For InCuAg (I4mm), the strain along [001] under uniaxial stress is varied until the Fermi velocity comes within 0.01 ×10⁵ m/s of 11.79 ×10⁵ m/s. All runs use PBEsol in VASP 6.6.1. No setting other than -0.5, 0, +0.5 and +1 % is open for a run.

The search starts at 0 %. The result there is 11.83 ×10⁵ m/s.

Too high. A single run cannot show the direction, so -0.5 % is tried next. It gives 11.85 ×10⁵ m/s.

The last two points, joined by a straight line, meet the target at about +1.00 %. The closest setting on offer is +1 %. There the value is 11.75 ×10⁵ m/s.

A linear estimate from the last two runs puts the target near +0.40 %. The run is made at +0.5 %, the closest available setting. The result is 11.79 ×10⁵ m/s.

The result meets the target within the tolerance. No further runs are needed.